Which of 9 crystals that contain fluorine has a minimum direct gap of 1.87 eV, within 0.30 eV? We answer this by calculating the minimum direct gap with LDA in PySCF, one candidate after the other. The crystal structures were relaxed beforehand with r2SCAN, a different method from the one used for these values. To guide the choice, here is the mean atomic mass of every candidate, known before the search.

| candidate | structure | mean atomic mass (u) |
|---|---|---|
| Cs3TeF | Pm-3m | 109 |
| LiF | CsCl type | 13 |
| K3TeF | Pm-3m | 53 |
| BaF2 | P-62m | 58 |
| CaF2 | P-62m | 26 |
| Na3TeF | Pm-3m | 43 |
| LiF | wurtzite | 13 |
| Rb3TeF | Pm-3m | 81 |
| LiF | rock salt | 13 |

For crystals that contain fluorine, earlier results suggest that the minimum direct gap is mostly smaller when the mean atomic mass is higher. The choice of candidates follows this trend.

The first candidate is K3TeF, and its minimum direct gap comes out as 2.27 eV. That is too high, so the next candidate has a higher mean atomic mass: BaF2, with 58 u. It gives 6.18 eV. With BaF2, the value moved away from the target instead of toward it. The mean atomic mass alone does not decide the outcome, and we continue. Since the value is too high, we pick Cs3TeF, whose mean atomic mass is higher at 109 u. The calculation gives 1.99 eV. Since this matches 1.87 eV within the tolerance, the search ends with this crystal.